# Matching a target maximum atomic spin moment within crystals that contain nitrogen

I search 8 crystals that contain nitrogen for a maximum atomic spin moment of 0.242 μB, within 0.060 μB, calculating each candidate in turn with PBEsol in FLEUR. The crystal structures used here had been relaxed beforehand with r2SCAN. The table gives the density of states near the Fermi level of each candidate, taken from earlier calculations.

| candidate | structure | DOS within 0.2 eV of the Fermi level (states/eV per atom) |
|---|---|---|
| Ti4CrN5 | I4/m | 0.5 |
| Hf2Ru3N5 | I4/mmm | 0.6 |
| TiN | WC type | 0.7 |
| MgVN2 | P3m1 | 0.4 |
| HfNbV2N4 | P4/mmm | 0.7 |
| Hf3V2N5 | Immm | 0.5 |
| Hf4CrN5 | I4/m | 0.4 |
| TiTaCN | P-6m2 | 0.7 |

The choice follows what earlier results show for crystals that contain nitrogen, namely that the maximum atomic spin moment tends to fall as the density of states near the Fermi level rises. The first candidate is Ti4CrN5, with a maximum atomic spin moment of 1.952 μB. Above the target. A crystal with a higher density of states near the Fermi level comes next, TiN with 0.7 states/eV per atom, giving 0.257 μB. That matches the target of 0.242 μB within the tolerance, and I stop after two runs.